### A search of crystals of space group P-4m2 for a target band gap

Our question is which of 9 crystals of space group P-4m2 has a band gap equal to 2.233 eV, within a tolerance of 0.090 eV. We answer it by calculating one candidate at a time, with RPBE in Elk 10.4.9. The crystal structures used here had previously been relaxed with PBE.

Before we begin, we collect the known values of mean atomic mass for all candidates in a table.

```
candidate   mean atomic mass (u)
YGaN2                         47
ZrHfO4                        56
Hg2SeS                       128
ZrHfSe4                       98
Al2SbAs                       63
ScGaN2                        36
GaSbN2                        55
AlGa2InSb4                    96
K3NaSe2                       50
```

To choose among the candidates, we can draw on earlier results for crystals of space group P-4m2. In these, crystals with a higher mean atomic mass mostly have a smaller band gap.

1. The first candidate is Hg2SeS, with a calculated band gap of 0.000 eV.
2. We are below the target, so we look for a lower mean atomic mass. The choice falls on AlGa2InSb4, with 96 u, which gives 0.000 eV.
3. Because this is too low, the next run is for K3NaSe2, a crystal with a lower mean atomic mass (50 u). It yields 2.203 eV.

Since the value lies within the tolerance, this is the crystal we set out to find. In total the search required three runs.